The target was a volume per atom of 27.013 Å³ for Cd4TeS3 (P3m1), with a tolerance of 0.070 Å³, and the setting to find was the biaxial strain in the (0001) plane. All runs used PET-MAD-S 1.6 in UPET 0.3.1. Runs were possible at -3.6, -2.4, -1.2 and 0 % and at no other settings.

I started at 0 %, which gave 27.542 Å³. The result so far was too high, and stretching a crystal usually gives it more volume. That pointed to -2.4 % as the next setting, which gave 26.825 Å³. Between -2.4 % and 0 % the result crossed the target, so I picked -1.2 % in that range. The result was 27.187 Å³. The target of 27.013 Å³ could not be reached with the available settings. It sat between the results for the adjacent settings -2.4 % and -1.2 %, neither of which was within the tolerance. -1.2 % was the closer one, at 27.187 Å³, and linear interpolation suggested about -1.8 %.